### Matching a target degree of spin polarisation near the Fermi level among crystals that contain vanadium

The aim is to find, among 12 crystals that contain vanadium, one with a degree of spin polarisation near the Fermi level of 23.7 %, to within 3.0 %. Candidates are calculated one after another with r2SCAN, using the unnamed code.

From previous calculations, the mean nearest-neighbour distances of the candidates are:

```
candidate          mean nearest-neighbour distance (Å)
V2Zn5Pt (C222)                                  2.6513
VO2 (rutile)                                    1.9096
ZrVN2 (Pmm2)                                    2.1629
VPb2O4 (I4/mmm)                                 2.1217
VAu3 (Cu3Au type)                               2.8920
Ti2VPt (Heusler)                                2.7025
ZrVSiC (R3m)                                    2.2594
NbVO4 (Cmmm)                                    1.9865
VCd3 (I4/mmm)                                   2.9756
BaVS3 (P6_3/mmc)                                2.5703
V2AlFe3 (P4/mmm)                                2.4426
VSbO4 (I-4m2)                                   1.9855
```

In previous results for crystals that contain vanadium, the degree of spin polarisation near the Fermi level is mostly lower when the mean nearest-neighbour distance is larger. That trend guides which candidate to try.

Candidate 1 is VO2. The calculation gives 100.0 %.

Since the value lies above the target, we take Ti2VPt, whose mean nearest-neighbour distance is larger at 2.7025 Å. Its result is 67.8 %.

Above the target. Next is VCd3, with a mean nearest-neighbour distance of 2.9756 Å, which is larger. The calculation gives 23.6 %.

Since this lies within the tolerance, the search ends with this crystal.